### Finding the pressure at which Cr (bcc) reaches a target shear modulus

Find the pressure at which Cr (bcc) has a shear modulus of 135.0 GPa, within 0.4 GPa. The runs use PBEsol in Quantum ESPRESSO. The search is restricted to 0, 2, 4, 6 and 8 GPa, since no other settings can be run.

Run 1, at 0 GPa, gives 132.9 GPa. Since the first run sat at the end of the range and came out too low, the search can move in one direction only. Step: 4 GPa, giving 136.8 GPa. Drawing a straight line through the last two points puts the target near 2.2 GPa. We run the nearest setting, 2 GPa, and get 134.9 GPa. This matches 135.0 GPa within the tolerance, which ends the search.

The runs are listed below in the order in which they were made.

<table>
<tr><th>pressure (GPa)</th><th>shear modulus (GPa)</th></tr>
<tr><td>0</td><td>132.9</td></tr>
<tr><td>4</td><td>136.8</td></tr>
<tr><td>2</td><td>134.9</td></tr>
</table>